# Adjustment of biaxial strain in the (001) plane to set the Fermi velocity of ZrS (P4/nmm)

At which biaxial strain in the (001) plane does the Fermi velocity of ZrS (P4/nmm) come to 5.057 ×10⁵ m/s, within 0.040 ×10⁵ m/s? Runs with PBEsol in FLEUR MaX-R8.1 were made to find out. The crystal structures had been relaxed with LDA beforehand. Only the settings -2.25, -1.5, -0.75 and 0 % were available for the runs.

The first run, at 0 %, gave 5.233 ×10⁵ m/s.

With the first run already at the end of the available settings and its result too high, only one side was left to search. The run at -1.5 % followed and gave 4.861 ×10⁵ m/s.

A straight line through the last two runs reached the target at about -0.71 %. The nearest setting available, -0.75 %, gave 5.075 ×10⁵ m/s.

The result fell within the tolerance, and no further runs were needed.